Determination of the biaxial strain in the (0001) plane required for a given density of Hf4Al3 (P6/mmm)

For Hf4Al3 (P6/mmm), the biaxial strain in the (0001) plane is sought at which the density equals 9.72 g/cm³ within a tolerance of 0.03 g/cm³. The calculations use r2SCAN in VASP 6.6.1. At settings other than 0, +1.5, +3 and +4.5 %, no runs could be done.

Starting at 0 %, one obtains 9.95 g/cm³.

It is known that stretching a crystal usually lowers its density. With the current value too high, the search therefore moves to +1.5 %, where the result is 9.73 g/cm³. With this value the tolerance is met, and the search is complete.